Objective: the biaxial strain in the (001) plane at which Ca3SnO (Pm-3m) has an in-plane stress of 0.8 GPa, to within 0.2 GPa. Method: PBE as implemented in Quantum ESPRESSO. Calculations are available only at the following settings: -1.5, -0.75, +0.75 and +1.5 %.

The first setting, +1.5 %, yields 1.6 GPa. The result so far is too high. Given that more stretching needs more tensile stress, +0.75 % is chosen next and yields 0.8 GPa. With this result inside the tolerance, the search concludes after two runs.